This section seeks the biaxial strain in the (0001) plane at which ZrHfMo4N6 (P3m1) attains a density of 9.614 g/cm³, to within 0.020 g/cm³, using PBE as implemented in VASP. Calculations are available only at -0.8, 0, +0.8 and +1.6 %, so the answer can be given only in terms of these settings.

At 0 %, the initial run produces 9.508 g/cm³. The present value is too low. Given that stretching a crystal usually lowers its density, the appropriate step is towards -0.8 %, and the run at that setting returned 9.620 g/cm³.

No further calculation is required, as this result already lies within the tolerance. Interpolation between the calculated points places the setting for exactly 9.614 g/cm³ at about -0.757 %.